### Volume per atom of InN (wurtzite) as a function of biaxial strain in the (0001) plane

The aim is to find the biaxial strain in the (0001) plane at which InN (wurtzite) has a volume per atom of 16.05 Å³, within 0.03 Å³. The volume per atom is calculated with PBEsol in SIESTA. The available settings are limited to -1.2, 0, +1.2 and +2.4 %.

At 0 %, the first run yields 15.85 Å³. It is known that stretching a crystal usually gives it more volume. With the value so far too low, the search moves to +1.2 %, which yields 16.07 Å³. The result lies within the tolerance, so the search stops here. Interpolation between the runs places exactly 16.05 Å³ at about +1.09 %.